For AlB3PN3 (Imm2), the lattice parameter a is to be brought to 5.6979 Å, within 0.0008 Å, by varying the pressure. Calculations with rev-vdW-DF2 in VASP supply the values. Results can be obtained at 0, 1.5, 3, 4.5 and 6 GPa, but not at intermediate settings.

Starting at 0 GPa, the calculation returns 5.7021 Å. So far the result is too high. It is known that pressure usually shortens the lattice parameters. The search therefore moves to 3 GPa, which gives 5.6940 Å. The last two runs, joined by a straight line, meet the target near 1.6 GPa. Of the available settings, 1.5 GPa is closest. It gives 5.6981 Å. This meets the tolerance. The search is complete.

For reference, the runs are tabulated below in the sequence in which they were carried out.

| pressure (GPa) | a (Å) |
|---|---|
| 0 | 5.7021 |
| 3 | 5.6940 |
| 1.5 | 5.6981 |